Finding the biaxial strain in the (100) plane that gives ScAlGa2O6 (Cm) the wanted band gap

My target is a band gap of 2.75 eV for ScAlGa2O6 (Cm), with a tolerance of 0.01 eV. I vary the biaxial strain in the (100) plane and calculate each setting with PBE in VASP. My runs are restricted to -1.5, -0.75, 0, +0.75 and +1.5 %.

I started at 0 %, which gives 2.71 eV. This is too low. One run does not tell me which direction to go, so I made a second run at +1.5 %, which gives 2.61 eV. Drawing a straight line through the last two results, I estimate the target at roughly -0.60 %. I ran the closest available setting, -0.75 %, and got 2.75 eV. Since this is within the tolerance, no further runs were needed.